## Finding a crystal with a chosen effective hole mass among crystals of three elements

The question is which of 13 crystals of three elements reaches an effective hole mass of 0.926 mₑ, to within 0.020 mₑ. Each candidate is calculated in turn using LDA in FLEUR MaX-R8.1. All structures used here had first been relaxed with r2SCAN+D3(BJ).

Earlier calculations provide the band gap of each candidate, as listed below.

```
candidate  structure  band gap (eV)
BiSI            Pnma          1.635
ScAlSe3         P3m1          1.085
SiSeS           P3m1          0.575
ZrSeS           P3m1          0.505
BiSeI           Pnma          1.387
GaInS2           R3m          0.814
ZrSn3S8         P2/m          0.407
ZrNCl           R-3m          1.710
Al2SeS         P-6m2          1.131
CdPbTe2          R3m          0.475
Sn4TeS7         P3m1          0.637
Al2SeS            Cm          1.326
MoSeS           C2/m          0.798
```

The next candidate was chosen using a trend from earlier results for crystals of three elements: a larger band gap mostly goes with a larger effective hole mass.

Al2SeS (Cm) is calculated first, with a result of 0.483 mₑ.

Too low, so a crystal with a larger band gap is tried: ZrNCl, at 1.710 eV, which gives 0.919 mₑ.

The result matches the target of 0.926 mₑ within the tolerance, so this crystal is the one sought.